Which of 10 crystals of the CsCl type that contain gold has a maximum zone-centre phonon frequency without LO shift of 254.0 cm⁻¹, within 8.0 cm⁻¹? The maximum zone-centre phonon frequency without LO shift is calculated with PET-OMat-S in UPET 0.3.1, one candidate at a time. The table below lists the mean nearest-neighbour distance for each candidate, taken from earlier calculations.

| candidate | mean nearest-neighbour distance (Å) |
|---|---|
| LiAu | 2.7056 |
| TiAu | 2.8315 |
| YAu | 3.1208 |
| MnAu | 2.7815 |
| RbAu | 3.6343 |
| CsAu | 3.7879 |
| BeAu | 2.5646 |
| ZnAu | 2.7588 |
| CdAu | 2.9369 |
| MgAu | 2.8618 |

The choice is guided by earlier results for crystals of the CsCl type that contain gold: in these, a larger mean nearest-neighbour distance mostly accompanies a lower maximum zone-centre phonon frequency without LO shift.

1. The first candidate is YAu, whose maximum zone-centre phonon frequency without LO shift comes out as 94.9 cm⁻¹.
2. Since the result is too low, BeAu is chosen next for its smaller mean nearest-neighbour distance of 2.5646 Å. The result is 257.6 cm⁻¹.

With the target at 254.0 cm⁻¹, this result is close enough, and the search concludes with this crystal.